From a set of 12 films with (0001) faces that contain magnesium, a crystal with a work function of 3.708 eV, allowing a deviation of 0.020 eV, is to be found. Each candidate is calculated individually in VASP at the PBE level.

For each candidate, the mean nearest-neighbour distance obtained in earlier calculations is shown below.

```
candidate,crystal structure,film,mean nearest-neighbour distance (Å)
Mg(0001),R-3m,13.1 Å,3.1836
LiMg2(0001),P6_3/mmc,7.6 Å,3.1034
Mg3Au(0001),P-3c1,4.3 Å,2.7493
MgAl2(0001),CdI2 type,14.3 Å,2.9393
MgCd3(0001),P6_3/mmc,12.6 Å,3.1486
Mg3Mn3Ir2(0001),–,"8 Å, Mg at the surface",2.4642
Mg3Ni2O5(0001),–,"11 Å, Ni at the surface",2.0342
Mg6CdPd(0001),–,"10 Å, Pd at the surface",2.9186
Mg7Ag2Au3(0001),–,"13 Å, Ag at the surface",2.7051
Mg7Au3Hg2(0001),–,"13 Å, Hg at the surface",2.7765
Mg3Ag3Au2(0001),–,"10 Å, Mg at the surface",2.8839
Mg7In2Au3(0001),–,"13 Å, In at the surface",2.7980
```

Among films with (0001) faces that contain magnesium, earlier results show that the work function is mostly smaller where the mean nearest-neighbour distance is larger. The candidates are chosen with this in mind.

The search starts with MgCd3(0001), which gives 3.986 eV. A larger mean nearest-neighbour distance is sought in the next candidate because the last result lies above the target. This leads to Mg(0001), with 3.1836 Å, which gives 3.714 eV. The target is thereby met within the tolerance, and this crystal is taken as the one looked for.